# Screening crystals of space group I4_1/amd for a target bulk modulus

Which of 10 crystals of space group I4_1/amd has a bulk modulus of 65.9 GPa, within 5.0 GPa? We calculate the bulk modulus with PET-OMat-S in UPET, one candidate at a time. The following table shows the volume per atom for all candidates, known from earlier calculations.

| candidate | volume per atom (Å³) |
|---|---|
| NiPd | 13.194 |
| BiO2 | 18.154 |
| SrSi2 | 23.041 |
| TiSiS4 | 19.687 |
| SiO2 | 8.818 |
| Si2Sn | 25.079 |
| HfNiN2 | 10.559 |
| Ge | 19.346 |
| HfZnN2 | 11.599 |
| Pt4SiGe | 16.407 |

For crystals of space group I4_1/amd, a larger volume per atom mostly goes with a lower bulk modulus, according to earlier results. This helps us decide which candidate to try. Starting with SrSi2, we get a bulk modulus of 55.4 GPa. That is too low, so the next candidate should have a smaller volume per atom: Ge, with 19.346 Å³. It gives 69.0 GPa. That meets the target of 65.9 GPa within the tolerance, so this is the crystal we wanted.